**On the choice of strain along [1-100] under uniaxial stress that gives Ga4TeSeS2 (P3m1) a desired maximum zone-centre phonon frequency without LO shift**

Calculations with PBE+D3(BJ) in GPAW are used to determine the strain along [1-100] under uniaxial stress at which Ga4TeSeS2 (P3m1) attains a maximum zone-centre phonon frequency without LO shift of 326.87 cm⁻¹, to within 0.60 cm⁻¹. Only the settings -2, -1, 0, +1 and +2 % are open to calculation, which means that the value in question has to be located within this fixed set.

Starting at +1 %, one obtains 330.20 cm⁻¹.

The value so far lies above the target, but one run alone does not reveal the direction in which to move, so a second is made at +2 %, giving 327.18 cm⁻¹.

With this value inside the tolerance, the search comes to an end.